## Which of the crystals that contain scandium has the wanted band gap

This entry searches 11 crystals that contain scandium for one with a band gap of 3.7 eV, within 0.1 eV. Each candidate is calculated in turn with LDA in GPAW 26.7.0. Before these calculations, all structures had been relaxed with r2SCAN. Each candidate's mean atomic mass is already available, as listed here.

| candidate | mean atomic mass (u) |
|---|---|
| ScGaIn2N4 (Cm) | 50.04 |
| ScAlO3 (R32) | 23.99 |
| ScInN2 (R-3m) | 46.95 |
| LaScAl2O6 (P-3m1) | 33.38 |
| Sc2TaNbO8 (Cm) | 40.98 |
| Sc3GaO6 (R3) | 30.06 |
| ScAlGaIn3N6 (Cm) | 47.51 |
| CsNa2ScF6 (I4/m) | 33.78 |
| ScAuSi (P-6m2) | 90.00 |
| ScGa5N6 (R3) | 39.80 |
| Mg3ScAl3In2O12 (Cm) | 29.54 |

As a guide, earlier results show that crystals that contain scandium with a higher mean atomic mass mostly have a smaller band gap.

The first candidate is ScInN2, and its band gap comes out as 1.7 eV. Too low. Moving to a lower mean atomic mass, the next choice is ScAlO3 (23.99 u), which yields 4.2 eV. A linear estimate based on the last two results gives a mean atomic mass of about 28.58 u. Since Mg3ScAl3In2O12 is nearest among those left, at 29.54 u, it is calculated next and gives 3.0 eV. After three runs, the search ends without a match. The results so far and the rule that guided the search point to a mean atomic mass between 23.99 u and 29.54 u, but none of the untried candidates falls in that range. The closest result was that of ScAlO3, at 4.2 eV.